## Searching crystals of space group I4_1/amd for a wanted density

Which of 9 crystals of space group I4_1/amd has a density of 3.51 g/cm³, within 0.20 g/cm³? We calculate the density with r2SCAN in the unnamed plane-wave code, one candidate at a time.

Each candidate comes with a known mean atomic mass, as listed below:

| candidate | mean atomic mass (u) |
|---|---|
| Si | 28 |
| ZnCu2O4 | 37 |
| HfSiO4 | 45 |
| Sc2N | 35 |
| LaVO4 | 42 |
| HfNbC2 | 74 |
| HfSnO4 | 60 |
| Sn | 119 |
| ZrGeO4 | 38 |

Earlier results for crystals of space group I4_1/amd show that those with a higher mean atomic mass mostly have a higher density, and this guides the choice of the next candidate.

A first calculation for Sn yields 7.15 g/cm³. This is too high, so the next candidate has a lower mean atomic mass: HfNbC2, with 74 u. It gives 10.38 g/cm³. Here the rule of thumb fails: HfNbC2 moves away from the target, which shows that the mean atomic mass is only part of the picture. Since the value is too high, we choose Si, with a lower mean atomic mass of 28 u. The calculation gives 3.06 g/cm³. A linear estimate from the last two results points to a mean atomic mass near 31 u. The closest remaining candidate is Sc2N (35 u), which yields 3.60 g/cm³. That matches the target of 3.51 g/cm³, and the search stops after four runs.